ZnCdH2F2 (Cmmm): setting the minimum direct gap by varying the pressure

For ZnCdH2F2 (Cmmm), the pressure is sought at which the minimum direct gap comes to 1.09 eV (within 0.03 eV). Calculations with PBE in VASP were used for this. The crystal structures had been relaxed beforehand with PBEsol, a different method from the one used here. Apart from 0, 5, 10 and 15 GPa, no settings are accessible to the runs.

The first run, at 0 GPa, gives 1.35 eV. A result that is too high at the edge of the range leaves only one direction open. Accordingly, 10 GPa was chosen next, giving 1.03 eV.

The target is bracketed by 0 GPa and 10 GPa. At 5 GPa, which lies between them, 1.17 eV is obtained. The search ends without a match. The settings 5 GPa and 10 GPa are neighbours and bracket the target of 1.09 eV, yet both results lie outside the tolerance. 10 GPa comes closest, giving 1.03 eV, and linear interpolation places the target at about 7.9 GPa.

The runs are summarized in the following table, in chronological order.

```
pressure (GPa)  minimum direct gap (eV)
0                                  1.35
10                                 1.03
5                                  1.17
```